### Selecting from crystals that contain strontium by maximum zone-centre phonon frequency without LO shift

The target is a maximum zone-centre phonon frequency without LO shift of 268.0 cm⁻¹, within 20.0 cm⁻¹. The candidates are 10 crystals that contain strontium. Each is calculated in turn with MACE-MPA-0 in MACE 0.3.16. Each candidate's volume per atom was calculated before. The values are listed here.

\begin{tabular}{lrr}
\hline
candidate & structure & volume per atom (Å³) \\
\hline
SrAl2PbO6 & Imm2 & 11.124 \\
SrHfSe3 & cubic perovskite & 28.040 \\
SrHfRu2Si2 & P4mm & 20.243 \\
Sr2HfMnO6 & P4/mmm & 13.004 \\
Sr2TiMnO6 & P4/mmm & 11.911 \\
Sr2HfTaO6 & I4/m & 13.641 \\
SrMnS3 & P6\_3mc & 20.786 \\
SrHfSi3O9 & P-6c2 & 14.007 \\
SrCuSO & Cmcm & 19.306 \\
Sr2ZrPbO6 & Amm2 & 15.450 \\
\hline
\end{tabular}

The choice rests on earlier results for crystals that contain strontium. There, a larger volume per atom mostly comes with a lower maximum zone-centre phonon frequency without LO shift.

The first candidate is Sr2ZrPbO6. Its maximum zone-centre phonon frequency without LO shift comes out as 686.7 cm⁻¹.

This is too high. So a crystal with a larger volume per atom comes next. That is SrHfSe3, with a volume per atom of 28.040 Å³. It gives 204.1 cm⁻¹.

The value falls short of the target. We pick a smaller volume per atom. SrMnS3 has 20.786 Å³ and yields 315.7 cm⁻¹.

The search ends without a match. The results so far and the search rule place the wanted crystal at a volume per atom between 20.786 Å³ and 28.040 Å³. None of the untried candidates lies in that range. The closest result is that of SrMnS3, at 315.7 cm⁻¹.